SiGe (zinc blende): setting the density by changing the share of Si replaced by Sn

For SiGe (zinc blende), the share of Si replaced by Sn is changed until the density is 5.31 g/cm³, within 0.08 g/cm³. All runs are done with PBE in GPAW 26.7.0. Only the values 0, 25, 50, 75 and 100 % can be sampled in the calculations.

At 0 %, the first run gives 3.78 g/cm³. Run one used the outermost setting, and the value came out too low. The remaining settings are all on one side. The search moved to 25 %. This run gave 4.30 g/cm³. A straight line through the last two runs reaches the target at about 74 %. The nearest available setting is 75 %, which gives 5.05 g/cm³. The last two runs, joined by a straight line, point to about 92 %. At 100 %, the nearest available setting, the result is 5.32 g/cm³. This value is close enough to the target. The search is complete after four runs.